# ZrTiTe4 (single layer): biaxial strain in its plane needed for a chosen film height

Goal: find the biaxial strain in its plane at which the film height of ZrTiTe4 (single layer) reaches 3.60 Å, within 0.01 Å. Calculations with PBEsol in GPAW answer this. Possible settings: -0.75, 0, +0.75 and +1.5 % only.

A first calculation at 0 % yields 3.62 Å. The result lies above the target, so a second run at +0.75 % is needed to find the direction. It gives 3.59 Å.

The search ends with this run, as the result lies within the tolerance. Between the runs, exactly 3.60 Å corresponds to about +0.500 %.